## Biaxial strain in the (110) plane required for a given strain normal to the plane in NaLaSn2O6 (I-42m)

Target: strain normal to the plane of NaLaSn2O6 (I-42m) equal to -0.7 %, within 0.1 %. The biaxial strain in the (110) plane needed is found from PBEsol calculations in VASP. Calculations can be carried out at -2, -1, +1 and +2 % and at no other settings.

At -1 %, 0.7 % is obtained.

Because a crystal that is stretched in a plane usually gets thinner across it, and the value obtained so far is too high, the search was moved to +1 %. This run gave -0.7 %.

This is within the tolerance, and the search ends.